## Adjustment of the mean nearest-neighbour distance of W (bcc) by variation of the thickness of a film with (111) faces

It is to be determined at which thickness of a film with (111) faces a mean nearest-neighbour distance of 2.6530 Å ± 0.0060 Å is obtained for W (bcc). MEAM calculations are run in LAMMPS for this. Runs may be carried out at 4.6, 7.4, 10.1 and 12.9 Å, and at no other settings.

A starting run at 4.6 Å yields 2.5263 Å.
Too low a value was returned by the first run, made at an extreme setting. This left settings on a single side, of which 10.1 Å was taken next. It gave 2.6284 Å.
The search is continued in the same direction, to 12.9 Å. This gives 2.6495 Å.
Since the tolerance is satisfied, the search stops at this point, after three runs.

All runs described above are listed in the table below, in the order in which they were carried out.

| thickness (Å) | mean nearest-neighbour distance (Å) |
|---|---|
| 4.6 | 2.5263 |
| 10.1 | 2.6284 |
| 12.9 | 2.6495 |